This memo sets out a search among 9 crystals of space group Cm for an effective electron mass of 0.30 mₑ within 0.04 mₑ, calculating one candidate at a time with RPBE in GPAW 26.7.0. The geometries used here are those obtained from an earlier relaxation with PBEsol. Previous calculations provide the band gap for each candidate, as follows.

```
candidate      band gap (eV)
ScAlGa2In2N6            1.43
AlGa2InO6               2.34
Na3AgH4O4               1.33
AlGa3In2N6              1.21
LuGa3O6                 2.44
AlGa2In3As3P3           0.37
Sc2AlGaIn2N6            1.92
Sc2TaNbO8               3.41
ScTaNbAlO8              3.44
```

In crystals of space group Cm, earlier calculations show the effective electron mass tending to be larger when the band gap is larger. Candidates are chosen with this in mind.

The first candidate is AlGa3In2N6, with an effective electron mass of 0.14 mₑ.

The value falls short of the target. We therefore moved to ScAlGa2In2N6, whose band gap is larger at 1.43 eV, and obtained 0.21 mₑ.

The straight line through the two latest results meets the target at a band gap of about 1.71 eV. Among the remaining crystals Sc2AlGaIn2N6, with 1.92 eV, is closest, and its result is 0.29 mₑ.

That matches the target of 0.30 mₑ, so this is the crystal being looked for.